Calculations with PBE (PySCF) were used to establish which biaxial strain in the (11-20) plane brings the band gap of CdTe (wurtzite) to 0.758 eV, with a tolerance of 0.010 eV. All crystal structures were relaxed beforehand with PBEsol. At -2, -1, 0, +1 and +2 %, and at no other setting, runs could be performed.

A value of 0.865 eV is obtained in the first run, at 0 %.

A second run at +1 % is needed, since the first value lies above the target and says nothing about the direction. It returns 0.762 eV.

Since this is within the tolerance, no further runs are needed, and the search is complete after two runs.